### Screening films with (010) faces for a set net spin moment per atom

Here we ask which of 11 films with (010) faces comes within 0.06 μB of a net spin moment per atom of 0.81 μB. Calculations with PBE in GPAW are run for one candidate after another. For each candidate, the density of states near the Fermi level is already known from earlier calculations. The values are collected in the following table.

| candidate | crystal structure | film | DOS within 0.2 eV of the Fermi level (states/eV per atom) |
|---|---|---|---|
| CrFeTe2(010) | Imm2 | 11.4 Å | 0.70 |
| TiCrO4(010) | Cmmm | 13.0 Å | 0.32 |
| TiNi4Si2Ge(010) | – | 12 Å, Ti at the surface | 0.66 |
| MgCu2O3(010) | Pmmn | 9.5 Å | 0.41 |
| HfTi2TaSi4(010) | – | 10 Å, Ta at the surface | 0.68 |
| Fe2Sb3As(010) | – | 13 Å, As at the surface | 0.63 |
| Ti4GaSi2Ge(010) | – | 10 Å, Ge at the surface | 0.76 |
| TiVO4(010) | Cmmm | 13.2 Å | 0.37 |
| Zn2CrTe3(010) | Imm2 | 6.6 Å | 0.65 |
| Co2Rh(010) | Immm | 5.4 Å | 1.75 |
| MnCoP(010) | Pnma | 3.4 Å | 0.91 |

We can use what earlier results tell us about films with (010) faces. In these, the ones with a higher density of states near the Fermi level mostly also have a larger net spin moment per atom, and this steers the search.

1. Starting with TiNi4Si2Ge(010), we find a net spin moment per atom of 0.05 μB.
2. We are too low, which points to a crystal with a higher density of states near the Fermi level. With 0.91 states/eV per atom, MnCoP(010) fits, and it gives 1.13 μB.
3. Drawing a straight line through the last two results, we expect the target near a density of states near the Fermi level of 0.84 states/eV per atom. The closest remaining candidate is Ti4GaSi2Ge(010), at 0.76 states/eV per atom, which gives 0.19 μB.

After three runs, we have to stop here. The results and the search rule point to a density of states near the Fermi level somewhere from 0.76 states/eV per atom to 0.91 states/eV per atom, and no candidate we have not yet tried lies in that window. The nearest we came was MnCoP(010)'s value of 1.13 μB.